## Searching crystals with the wurtzite structure for a target band gap

The question here is which of 10 crystals with the wurtzite structure has a band gap of 3.1 eV, within 0.2 eV. The band gap is calculated with LAK in VASP, one candidate at a time.

Earlier calculations provide the volume per atom for all candidates. They are collected here.

| candidate | volume per atom (Å³) |
|---|---|
| SiGe | 21.98 |
| BN | 5.98 |
| InAs | 30.02 |
| InP | 26.73 |
| ZnS | 20.37 |
| GaP | 21.01 |
| SiC | 10.41 |
| AlN | 10.48 |
| BP | 11.81 |
| AlP | 20.77 |

Among crystals with the wurtzite structure, a larger volume per atom has mostly gone with a smaller band gap in earlier results. We use this to pick the next candidate.

The search begins with BP, and the result is 1.7 eV. Since the value falls short of the target, BN was taken next because of its smaller volume per atom of 5.98 Å³. The result is 6.3 eV. A straight line through the two latest results meets the target at a volume per atom of about 10.04 Å³, so the next candidate is SiC, at 10.41 Å³. It yields 3.2 eV. That matches the target of 3.1 eV, so this crystal is the one sought.